We search 11 crystals that contain cobalt for a density of states near the Fermi level of 0.53 states/eV per atom within 0.02 states/eV per atom, calculating each candidate separately with HSE06 in the unnamed code. Before these calculations, we relax all crystal structures with r2SCAN.

Below, we list the mean atomic mass that is already known for each candidate.

\begin{tabular}{lr}
\hline
candidate & mean atomic mass (u) \\
\hline
AlGaCo2 (P4/mmm) & 53.6 \\
FeCo3Ge (Cmcm) & 61.1 \\
CoMo2 (I4/mcm) & 83.6 \\
GaCo (CsCl type) & 64.3 \\
TiCo2Mo (Cmmm) & 65.4 \\
TaAlCo2 (Heusler) & 81.4 \\
CoSi2 (fluorite) & 38.4 \\
CoCuSn4 (P4/mmm) & 99.6 \\
CoNiPtSi3 (R3m) & 66.2 \\
CoPt3 (Cu3Au type) & 161.0 \\
FeCo4Ni4 (I4/mmm) & 58.5 \\
\hline
\end{tabular}

Among crystals that contain cobalt, a higher mean atomic mass mostly goes with a higher density of states near the Fermi level, according to earlier results. The search uses this to pick candidates.

CoSi2 comes first and gives a density of states near the Fermi level of 0.26 states/eV per atom.

To raise the value, the next candidate is TaAlCo2, with a higher mean atomic mass of 81.4 u. It gives 0.14 states/eV per atom.

The rule of thumb fails for TaAlCo2, whose result moves away from the target. Other factors besides the mean atomic mass matter. Since the value is too low, we move to a higher mean atomic mass and calculate CoPt3 (161.0 u), which yields 0.52 states/eV per atom.

This crystal reaches the target of 0.53 states/eV per atom within the tolerance, and the search stops.